Which of 12 crystals that contain zirconium has a formation energy of -0.500 eV/atom, within 0.060 eV/atom? To answer this, the formation energy is calculated candidate by candidate at the PET-OMat-S level using UPET.

The candidates are listed below together with their mean nearest-neighbour distance, as obtained in earlier calculations.

| candidate | structure | mean nearest-neighbour distance (Å) |
|---|---|---|
| ZrNi2Sn | Heusler | 2.73 |
| ZrTiMoN3 | P3m1 | 2.17 |
| Zr7HfC3N5 | Cm | 2.29 |
| ZrCo6Si2Sn4 | P-6m2 | 2.57 |
| Zr2HfIn | Heusler | 3.07 |
| Zr2CoCuSn2 | P3m1 | 2.66 |
| Zr2TaC3 | I4/mmm | 2.27 |
| ZrNbN2 | P-3m1 | 2.28 |
| ZrTiW2Si4 | Pmm2 | 2.59 |
| ZrWGe2 | Immm | 2.65 |
| ZrN | zinc blende | 2.15 |
| Zr3Hf3C2N2 | R-3 | 2.27 |

For crystals that contain zirconium, earlier data suggest that the formation energy is mostly higher where the mean nearest-neighbour distance is larger, which is used to direct the search.

The search starts with Zr7HfC3N5, yielding -1.527 eV/atom. Since the result lies below the target, the next candidate should have a larger mean nearest-neighbour distance. The choice is ZrNi2Sn (2.73 Å), giving -0.518 eV/atom. Agreement with -0.500 eV/atom is achieved within the tolerance, identifying this crystal as the one sought.